Screening crystals that contain niobium for a target volume per atom

This search looked for a crystal among 10 crystals that contain niobium whose volume per atom was 14.93 Å³ to within 0.20 Å³. Each candidate was calculated separately with rSCAN in VASP 6.6.1. For each candidate, the mean atomic mass was known beforehand:

| candidate | structure | mean atomic mass (u) |
|---|---|---|
| NaNbO3 | P4mm | 32.78 |
| TaNbNi6 | Pmm2 | 78.25 |
| ZrTi2NbSi8 | Pmm2 | 42.05 |
| LiNbO3 | R3c | 29.57 |
| Nb2As3 | C2/m | 82.12 |
| Sr2ScNbO6 | Pmm2 | 40.91 |
| Ca2ScNbO6 | Pmm2 | 31.40 |
| NbSnPb2O6 | P4mm | 72.20 |
| TiNb | CsCl type | 70.39 |
| Ba2ScNbO6 | Pmm2 | 50.85 |

The choice was guided by earlier results for crystals that contain niobium: in most of them, a higher mean atomic mass came with a larger volume per atom.

For the first candidate, Nb2As3, the calculated volume per atom was 19.49 Å³.

The value was too high. The search moved to a lower mean atomic mass with ZrTi2NbSi8 (42.05 u), which gave 15.00 Å³.

With a result within the tolerance around the target of 14.93 Å³, this crystal was taken as the match after two runs.